Among 8 crystals that contain cadmium, we look for a maximum zone-centre phonon frequency without LO shift of 695.7 cm⁻¹, within 20.0 cm⁻¹. One candidate at a time, MACE-MPA-0 calculations in MACE give the maximum zone-centre phonon frequency without LO shift.

Earlier calculations give the bulk modulus for every candidate, as the following table shows.

```
candidate           bulk modulus (GPa)
Ti2ZnCdO6 (R3)                     157
Zn5CdTeS5 (P3m1)                    57
Mn3Cd2O5 (I4/mmm)                  153
GaInCdTe4 (P222)                    27
Li4MgCdO4 (C2/m)                    76
CdSnPb4Te6 (P-3m1)                  39
Mg2ZnCdSe4 (R-3m)                   63
Mg2Cd4Se3S3 (P3m1)                  46
```

Earlier results for crystals that contain cadmium show that those with a higher bulk modulus mostly have a higher maximum zone-centre phonon frequency without LO shift. We use this to guide the choice.

We start with Mg2Cd4Se3S3, which gives 299.3 cm⁻¹.

The result is too low. Next comes Mn3Cd2O5, whose bulk modulus is higher at 153 GPa, and it yields 432.5 cm⁻¹.

We need a higher result, so we take Ti2ZnCdO6, with a higher bulk modulus of 157 GPa. The calculation gives 686.9 cm⁻¹.

The search therefore ends with this crystal as the one we are looking for.